### Dependence of the ionisation energy of AlSb (zinc blende) on thickness of a film with (110) faces

Calculations with optB86b-vdW in VASP 6.6.1 are used to find the thickness of a film with (110) faces that gives AlSb (zinc blende) an ionisation energy of 4.967 eV, with a tolerance of 0.002 eV. Structural relaxation had been carried out beforehand with PBEsol. Runs are available at 4.4, 8.7, 13.1 and 17.5 Å and at no intermediate or further settings.

At 4.4 Å, the first calculation gives 5.251 eV. The first run used a setting at one end of the available range, and the result was too high. Only settings on one side are therefore left, and 13.1 Å was run next. It gave 4.966 eV. Since this is close enough to 4.967 eV, the search is complete.